## Search for the biaxial strain in the (0001) plane at which ZnBeS2 (P3m1) reaches a target in-plane stress

At which biaxial strain in the (0001) plane does the in-plane stress of ZnBeS2 (P3m1) reach −2.86 GPa, within 0.50 GPa? Calculations with PBE in SIESTA answer this. The available settings are limited to -3, -1.5, +1.5 and +3 %.

The search starts at −3 %, with a result of −5.95 GPa.

The value so far is too low. Since more stretching needs more tensile stress, the next run uses +1.5 %, which gives 1.76 GPa.

Taking the last two runs as a straight line, the target falls at about −1.2 %. The closest setting available, −1.5 %, yields −3.02 GPa.

The target is met at −1.5 % with −3.02 GPa, after three runs.